There are 10 crystals that contain titanium to choose from. We look for one with a formation energy of -3.0784 eV/atom, within 0.1000 eV/atom, calculating one candidate at a time with MACE-MPA-0 in MACE 0.3.16.

For each candidate, the volume per atom is already known from previous calculations. The table below shows these values.

```
candidate           volume per atom (Å³)
Ti2Cu (I4/mmm)                     15.34
ZrTiGe2O6 (Amm2)                   13.78
HfTi3N4 (C2/m)                     10.17
Ti7TaC4 (R3m)                      13.34
Hf2TiCrN4 (P2/m)                   10.42
Ba2SrTi4PbO12 (Cm)                 13.08
Ti2N2O (I4/mmm)                    14.48
Hf3Ti3Al2Ni (Amm2)                 17.87
TiTaAl9Mo (Fmm2)                   15.16
CaTiAl2O6 (R32)                     9.92
```

The choice is guided by a trend seen in earlier results for crystals that contain titanium. In these, the formation energy is mostly higher where the volume per atom is larger.

A first calculation for Ti2Cu gives a formation energy of -0.1135 eV/atom. Since the value is too high, the next candidate should have a smaller volume per atom. For CaTiAl2O6 (9.92 Å³), the result is -3.0015 eV/atom. This value is close enough to the target of -3.0784 eV/atom. The search among the crystals ends here.